**Adjusting the biaxial strain in the (0001) plane until SnPbP2 (R3m) has the required maximum zone-centre phonon frequency without LO shift**

The question is which biaxial strain in the (0001) plane gives SnPbP2 (R3m) a maximum zone-centre phonon frequency without LO shift of 355.9 cm⁻¹, to within 0.9 cm⁻¹. I answered it with PBE+D3(BJ) calculations in VASP. Runs are only available at 0, +1.5, +3 and +4.5 %.

At 0 % the result is 367.9 cm⁻¹.

The value from the first run, at the edge of the available settings, is too high. That leaves one direction only, and +3 % gives 356.4 cm⁻¹. That meets the target: +3 % gives 356.4 cm⁻¹, against 355.9 cm⁻¹, after two runs.